# Search over pressure for the Poisson's ratio of BaF2 (fluorite)

Sought: the pressure that gives BaF2 (fluorite) a Poisson's ratio of 0.35 ± 0.01. Method: PBEsol. Program: Quantum ESPRESSO 7.5. Calculations are available only at 0, 4, 8 and 12 GPa.

At 0 GPa, the calculation yields 0.32.

Run 1 was placed at a boundary setting and returned a value below the target. All remaining candidates lie on one side of it. The next run, at 4 GPa, returned 0.35.

This meets the target within the tolerance. No further runs were made.